# A crystal with a set minimum direct gap, sought among crystals that contain carbon

Using LDA in the unnamed plane-wave code, we calculate the minimum direct gap of one candidate after another from 13 crystals that contain carbon until one comes within 0.200 eV of 1.201 eV.

The table below lists the volume per atom of each candidate, taken from earlier calculations.

```
candidate,structure,volume per atom (Å³)
CdCN2,R-3m,12.509
Ti3SnC4,P-43m,13.266
Si3SnC4,P-43m,11.328
MgCN2,R-3m,10.440
GeC,zinc blende,11.614
Si11C,R3,17.641
HfC,P3m1,15.013
Rb2PdC2,P-3m1,24.394
SnC,zinc blende,15.579
K2PdC2,P-3m1,22.096
SiCO4,P-6m2,13.089
TiSiC2,P6_3mc,11.281
SiC,zinc blende,10.141
```

The choice is guided by earlier results for crystals that contain carbon, in which those with a larger volume per atom mostly have a smaller minimum direct gap.

The first candidate is CdCN2, whose minimum direct gap comes out as 2.445 eV. Since the value exceeds the target, the next candidate should have a larger volume per atom. This is SnC, at 15.579 Å³, which yields 0.952 eV. Assuming a straight line through the last two results gives an estimated volume per atom of 15.067 Å³. Of the candidates still open, HfC, with 15.013 Å³, is closest. It gives 0.650 eV. With HfC the value moved in the wrong direction, which shows that volume per atom does not decide everything. The search continues. Since the value falls short of the target, the next candidate should have a smaller volume per atom. This is Ti3SnC4, at 13.266 Å³, which yields 1.325 eV. The result fits the target, so this is the crystal in question. In all, four runs were made.